The question here is what thickness of a film with (110) faces brings the electron affinity of SrCaTe2 (P4/mmm) to 2.358 eV, to within 0.003 eV. Calculations with HSE06@PBE in GPAW 26.7.0 answer it. Structures: relaxed earlier with r2SCAN, then used as they were. For this check, the available settings are 9.7, 12.9, 16.2 and 19.4 Å, so the answer has to come from one of those.

Run 1 at 16.2 Å comes out at 2.366 eV. Above target. To see which way to go, the next run is at 12.9 Å, with 2.359 eV. That is within the tolerance, so the search stops here.